The task is to find the strain along [110] under uniaxial stress at which the uniaxial stress of RuSi (CsCl type) reaches 1.5 GPa, within 0.3 GPa, using PBEsol calculations in the unnamed code. Runs are possible at -1.5, -0.75, +0.75 and +1.5 % only, so the answer has to be one of these settings.

The search begins at +1.5 %, with a result of 3.3 GPa. So far the result is too high, and because more stretching needs more tensile stress, the search moves to +0.75 %. There the calculation gives 1.6 GPa. Here the target of 1.5 GPa is met within the tolerance, after two runs in total.